Among crystals that contain selenium, a crystal with the right minimum direct gap

Which of 12 crystals that contain selenium has a minimum direct gap of 1.643 eV, within 0.100 eV? To find out, the minimum direct gap is calculated with HSE06+D3(BJ) in VASP 6.6.1, one candidate at a time. The structures themselves were not optimized in this step but had already been relaxed with r2SCAN+D3(BJ).

The table below lists the mean atomic mass of each candidate, which is already known.

```
candidate	structure	mean atomic mass (u)
BeSe	P-3m1	44
SiSeS	P2/m	46
Sb4Te5Se	P2/m	120
Al2TeSe	R3m	65
Ga2TeSe	R3m	87
WSe2	R3m	114
PtSn2Se2S4	C2/m	80
Cu2Bi2SeSO2	P4mm	86
ZrSe2	R3m	83
WSe2	P6_3/mmc	114
In2TeSe	R3m	109
SeO2	Aea2	37
```

The choice is guided by a trend seen in earlier results for crystals that contain selenium: those with a higher mean atomic mass mostly have a smaller minimum direct gap.

For In2TeSe, the first crystal tried, the result is 0.791 eV. The value lies below the target. A lower mean atomic mass is needed, and Ga2TeSe, with 87 u, gives 1.200 eV. On a linear estimate from the last two results, the target lies at a mean atomic mass near 63 u. Al2TeSe, with 65 u, is the closest of the remaining crystals and gives 2.075 eV. A straight line through the last two results puts the target at a mean atomic mass of about 76 u. Of the crystals left, PtSn2Se2S4 comes closest with 80 u, and it gives 1.914 eV. Being too high, the result points towards a higher mean atomic mass, so Cu2Bi2SeSO2 is tried next. Its mean atomic mass is 86 u, and it yields 1.490 eV. A linear estimate places the target at a mean atomic mass of around 84 u, so the next candidate is ZrSe2, whose mean atomic mass is 83 u. It gives 1.577 eV. The result sits close enough to the target to settle the matter, and the search ends with this crystal after six runs.